Target: a mean nearest-neighbour distance of 2.011 Å (tolerance 0.002 Å) for SnO2 (rutile), to be reached by adjusting the pressure. Method rigid-ion Morse, code LAMMPS. Only the settings 0, 4, 8 and 12 GPa are available for runs.

Starting at 0 GPa gives 2.039 Å. The result so far is too high, and pressure usually brings the atoms closer together. This points to 4 GPa. Result: 2.024 Å. A linear estimate from the last two runs puts the target near 7.5 GPa. The next run is at 8 GPa, the closest setting available, and gives 2.011 Å. This is within the tolerance, and the search ends after three runs.